Which of 8 crystals that contain calcium has a formation energy of −0.6293 eV/atom, within 0.1000 eV/atom? Calculations with PBE in VASP 6.6.1 answer this, one candidate at a time. The table below lists the mean atomic mass, already known, for each of the candidates.

| candidate | mean atomic mass (u) |
|---|---|
| Ca4SO3 (Pm-3m) | 30 |
| CaZrNi6Si4 (P6/mmm) | 50 |
| Sr3CaSc2Ru2O12 (R3) | 39 |
| CaY6Au (P-6m2) | 96 |
| CaMnPb (Imm2) | 101 |
| CaMg7Ge4 (P-43m) | 42 |
| CaNiSi2O6 (C2/c) | 25 |
| Ca2CuOsO6 (Fm-3m) | 43 |

Previous calculations on crystals that contain calcium indicate that the formation energy is mostly higher where the mean atomic mass is higher. This relation, limited to crystals that contain calcium, is used to choose the next candidate.

1. For the first candidate, Ca2CuOsO6, the formation energy is found to be −1.6068 eV/atom.
2. This is too low, so a crystal with a higher mean atomic mass comes next: CaZrNi6Si4, whose mean atomic mass is 50 u. It gives −0.6074 eV/atom.

With this value inside the tolerance, the crystal in question has been found.